## ZrHf2TeS5 (single layer): share of S replaced by Se required for a target lattice parameter a

The share of S replaced by Se is sought at which ZrHf2TeS5 (single layer) has a lattice parameter a of 3.76 Å, within 0.01 Å, using calculations with PBE in CP2K. No settings other than 0, 40, 60, 80 and 100 % were accessible to the calculations.

At 0 %, the first run yields 3.71 Å. The value from the first run, made at an extreme setting, lies below the target. With the search thus confined to one side, 60 % follows and gives 3.78 Å.

By a linear estimate from the last two runs, the target lies at about 43 %. The nearest setting, 40 %, yields 3.76 Å. With this value inside the tolerance, no further runs are needed.